Matching a required volume per atom of SiC (R3m) through the strain along [0001] under uniaxial stress

The question was at which strain along [0001] under uniaxial stress SiC (R3m) would have a volume per atom of 10.270 Å³, to within 0.010 Å³. Calculations with r2SCAN in the unnamed plane-wave code were used to answer it. We were able to run the calculations at -0.75, 0, +0.75 and +1.5 % and at no other settings.

At +1.5 %, the first calculation gave 10.464 Å³.

At this point the value was too high. From physics, stretching a crystal usually gives it more volume. Following this, +0.75 % was run next and gave 10.398 Å³.

The last two runs, joined by a straight line, pointed to about -0.70 %. Since the nearest available setting was -0.75 %, the run was made there. It gave 10.268 Å³.

This result was close enough to the target of 10.270 Å³, and the search was stopped after three runs.